The question was which of 9 crystals of space group P4/mmm reaches a band gap of 3.899 eV within 0.100 eV, and we answered it by calculating one candidate at a time with revPBE in GPAW 26.7.0. Before the calculations, the structures were relaxed with a different method, PBEsol. The mean atomic mass, already known for every candidate, is listed below.

| candidate | mean atomic mass (u) |
|---|---|
| BaZrPb6 | 183.97 |
| ZrHfPb2O6 | 78.01 |
| Li4SeS | 23.13 |
| Ca2ZrHfO6 | 44.59 |
| AlGaCo2 | 53.64 |
| Mg2ZrHfO6 | 41.43 |
| Sr2ZrHfO6 | 54.09 |
| BaSrIr2O6 | 70.54 |
| AlPt | 111.03 |

The choice is guided by earlier results for crystals of space group P4/mmm, in which a higher mean atomic mass mostly came with a smaller band gap.

The first candidate is Mg2ZrHfO6, whose band gap comes out as 0.896 eV. Since the result is too low, we chose Li4SeS, whose mean atomic mass is lower at 23.13 u, and obtained 3.952 eV. This lies within the tolerance around the target of 3.899 eV, so this crystal is the one sought, found after two runs.